Choice of the pressure for a given band gap of RuO4 (C2/c)

We search for the pressure that brings the band gap of RuO4 (C2/c) to 2.16 eV ± 0.02 eV. All runs use r2SCAN+D3(BJ) in GPAW 26.7.0. The available settings are 0, 2, 4, 6 and 8 GPa. No other settings can be run.

First run: 0 GPa, giving 2.53 eV.

The first run used a setting at one end of the range. Its result was too high. Only settings on one side remain, so the next run uses 2 GPa. It gives 2.40 eV.

A straight line through the last two runs reaches the target at about 5.7 GPa. The nearest available setting is 6 GPa. It gives 2.22 eV.

From a straight line through the last two points, the target lies at about 7.3 GPa. The run at 8 GPa gives 2.15 eV.

The value 2.15 eV at 8 GPa meets the target of 2.16 eV. This took four runs.

The table below lists all runs in the order they were made.

```json
[
  {"pressure (GPa)": 0, "band gap (eV)": 2.53},
  {"pressure (GPa)": 2, "band gap (eV)": 2.40},
  {"pressure (GPa)": 6, "band gap (eV)": 2.22},
  {"pressure (GPa)": 8, "band gap (eV)": 2.15}
]
```